A search among crystals of space group R-3c that contain oxygen for a prescribed minimum direct gap

Which of 8 crystals of space group R-3c that contain oxygen has a minimum direct gap of 5.1 eV, within 0.1 eV? To answer this, the minimum direct gap is calculated candidate by candidate at the AM05 level using Quantum ESPRESSO. The geometries used here were obtained from earlier relaxations with PBEsol. For each candidate, the mean atomic mass is available in advance and is shown below.

```
candidate  mean atomic mass (u)
ZnCO3                      25.1
MgCO3                      16.9
Sc2O3                      27.6
Al2O3                      20.4
CaCO3                      20.0
TiHgO3                     59.3
CdCO3                      34.5
YAlO3                      32.8
```

The choice of candidates is guided by the observation, from earlier results for crystals of space group R-3c that contain oxygen, that a higher mean atomic mass tends to coincide with a smaller minimum direct gap.

We begin with TiHgO3, for which the minimum direct gap is 1.4 eV. Since the result lies below the target, the next candidate should have a lower mean atomic mass. The choice is Sc2O3 (27.6 u), giving 4.3 eV. From a linear estimate through the last two points, the target should lie at a mean atomic mass of approximately 18.9 u. We therefore calculate CaCO3 (20.0 u), the nearest remaining candidate, obtaining 5.1 eV. This crystal thus satisfies the target, and the search ends after three runs in total.